The task is to find which of 9 films with (100) faces has an electron affinity of 4.4 eV, within 0.1 eV. The electron affinity is calculated with PBE in CP2K 2026.2, one candidate at a time. Before these calculations were made, the structures were relaxed with PBEsol, a different method. The following table gives, for each candidate, the band gap obtained in earlier calculations.

| candidate | crystal structure | film | band gap (eV) |
|---|---|---|---|
| TiO2(100) | Pbcn | 9.1 Å | 2.404 |
| Li2ScInO4(100) | I-4m2 | 4.2 Å | 2.492 |
| Ga5SbAs4(100) | Imm2 | 6.1 Å | 0.183 |
| AlGa4As5(100) | Imm2 | 6.0 Å | 0.219 |
| ZnCl2(100) | Pna2_1 | 12.8 Å | 3.212 |
| GaAl3N4(100) | Pmn2_1 | 6.3 Å | 2.555 |
| Si3GeC2(100) | Imm2 | 7.8 Å | 0.188 |
| In5P3N2(100) | Imm2 | 5.8 Å | 0.663 |
| Al4GaAs5(100) | I-4 | 9.0 Å | 0.553 |

In earlier results for films with (100) faces, the crystals whose band gap is larger mostly have an electron affinity that is smaller. This trend guides the choice. For GaAl3N4(100), the first candidate, the calculation gives an electron affinity of 3.3 eV. The result lies below the target. We therefore turn to a crystal with a smaller band gap, namely In5P3N2(100) (0.663 eV), and obtain 4.4 eV. The result meets the target of 4.4 eV within the tolerance, and this crystal is the one sought.